### Minimum direct gap of SiGe3O8 (P2/m) as a function of biaxial strain in the (100) plane

Calculations with revTPSS in VASP 6.6.1 are used to determine the biaxial strain in the (100) plane at which SiGe3O8 (P2/m) has a minimum direct gap of 1.747 eV, within 0.020 eV. Because the runs were restricted to -1, 0, +1 and +2 %, intermediate settings are not considered here.

A first calculation is made at -1 % and gives 2.198 eV. Because the opening run at the extreme end of the range already produced a value above the target, the search could move in one direction only. At +1 % the result was 1.886 eV.

From a straight line through the latest two points, the target is expected at about +1.9 %. The next run therefore uses +2 %, the closest available setting, and yields 1.753 eV. With this value inside the tolerance, no further runs are needed.